# Finding the thickness of a film with (110) faces that gives HgTe (zinc blende) a desired minimum direct gap

The question addressed here is at which thickness of a film with (110) faces the minimum direct gap of HgTe (zinc blende) reaches 1.28 eV, within 0.05 eV, and it is answered by SCAN calculations in VASP. Before these calculations were carried out, the crystal structures had been relaxed with a different method, PBE. Calculations are available only at 4.7, 7.1, 9.4 and 11.8 Å, so the answer can be given only in terms of these settings.

A first calculation at 7.1 Å gives a value of 0.71 eV. The result falls short of the target, and because one run gives no indication of direction, a second run at 4.7 Å is needed. It returns 1.26 eV. With this value inside the tolerance, the search is complete, having taken two runs in total.